It is to be determined at which biaxial strain in the (001) plane the minimum direct gap of ZrHfO4 (P-4m2) reaches 5.418 eV, within 0.030 eV. This is answered by calculations with G0W0@PBE in ABINIT. Relaxed structures from PBEsol served as input for the calculations reported here. Runs are possible at the following settings only: -1.2, 0, +1.2 and +2.4 %.

At 0 %, a value of 5.985 eV is obtained in the first run. With the value too high and the direction unknown, the next run is placed at +1.2 %, where 5.706 eV is found. The last two runs are joined by a straight line, which meets the target at roughly +2.4 %. A run at +2.4 %, the nearest available setting, yields 5.410 eV. The search therefore ends, the target of 5.418 eV having been reached within the tolerance after three runs.